The question was at which strain along [0001] under uniaxial stress the mean nearest-neighbour distance of MgZn2CdO4 (R3m) would come to 2.010 Å, with a tolerance of 0.001 Å. Calculations with MACE-MPA-0 in MACE 0.3.16 were used to answer it. Runs were limited to -2, -1, 0, +1 and +2 %, and the answer was sought among these settings only.

A first run was made at 0 %. It gave 2.016 Å.

The result was too high, and it is known that stretching a crystal usually moves its atoms apart. The search therefore moved to -1 %, which gave 2.011 Å.

This met the requirement, and no further runs were made.